How the strain along [001] under uniaxial stress was adjusted to set the density of AgPtMo2 (Pmm2)

The task was to find the strain along [001] under uniaxial stress that brought the density of AgPtMo2 (Pmm2) to 12.925 g/cm³, within 0.010 g/cm³. Each run was a PBE calculation done in VASP. We restricted ourselves to -2, -1, 0, +1 and +2 %, because no calculations could be carried out at any other setting.

We began with a run at 0 %, which gave 12.989 g/cm³. We were too high at this stage. Since stretching a crystal usually lowers its density, we moved to +1 %, on the side that should correct this. That run gave 12.924 g/cm³. That result fell within the tolerance of the target, and we ended the search after two runs. An interpolation between the runs put the exact value of 12.925 g/cm³ at about +0.98 %.